Locating the biaxial strain in the (010) plane at which Si (C2/m) attains a required volume per atom

To identify the biaxial strain in the (010) plane giving a volume per atom of 21.73 Å³ (tolerance 0.06 Å³) for Si (C2/m), we performed r2SCAN calculations in the unnamed code at several settings. Runs are available at 0, +1.2, +2.4 and +3.6 % and at no other settings.

Starting at 0 %, we obtain 20.95 Å³. The current value is too low. As stretching a crystal usually gives it more volume, the appropriate next setting is +2.4 %, and this yields 21.76 Å³. As this falls within the tolerance, the search stops, having taken two runs in total.